Y2Sc3Al3N8 (Cm): which biaxial strain in the (010) plane gives a density of 4.542 g/cm³, to within 0.009 g/cm³? Calculations with PBE in VASP should answer this. Possible settings for the runs: -2.4, -1.6, -0.8 and 0 % only.

Began at 0 % and got 4.524 g/cm³. -0.8 % next, because the value is too low and stretching a crystal usually lowers its density. Result: 4.569 g/cm³. The target of 4.542 g/cm³ lies between the results of the neighbouring settings -0.8 % and 0 %. Both fall outside tolerance, so the search stops here. 0 % is the nearer, at 4.524 g/cm³. A straight line between them meets the target at roughly -0.32 %.